## Searching crystals that contain cadmium for a wanted effective electron mass

Question: which of these 14 crystals that contain cadmium reaches an effective electron mass of 0.38 mₑ, within 0.02 mₑ? We answer it with r2SCAN in GPAW 26.7.0, one candidate per run. The structures used here come from an earlier relaxation with PBEsol, which is another method. We already know the minimum direct gap of every candidate from earlier calculations:

| candidate | structure | minimum direct gap (eV) |
|---|---|---|
| Cd3PbSeS3 | P3m1 | 1.50 |
| Mg3Zn2CdSe6 | P3m1 | 1.88 |
| Ga2CdS4 | spinel | 2.14 |
| MgCd3Se2S2 | P3m1 | 1.53 |
| CaCdC2O6 | R-3 | 5.08 |
| Mg3Zn2CdTe6 | P3m1 | 1.69 |
| CdF2 | fluorite | 4.22 |
| BeCd3Se2S2 | P3m1 | 1.42 |
| MgZnCd2O4 | P3m1 | 0.48 |
| CdS | P6_3mc | 1.60 |
| CdPbTe2 | P3m1 | 1.70 |
| CdTe | wurtzite | 1.30 |
| CdCO3 | R-3c | 4.35 |
| MgCd3Se2S2 | Cm | 1.55 |

Earlier results for crystals that contain cadmium show a pattern. Those with a larger minimum direct gap mostly have a larger effective electron mass. This guides our choice. The search begins with CdS, which gives 0.16 mₑ. This falls short. We try Mg3Zn2CdSe6, with a larger minimum direct gap of 1.88 eV. It gives 0.16 mₑ. The result is too low, so we go to a larger minimum direct gap. The next candidate is CdF2 (minimum direct gap 4.22 eV). We get 0.39 mₑ. This matches the target of 0.38 mₑ. The search ends here.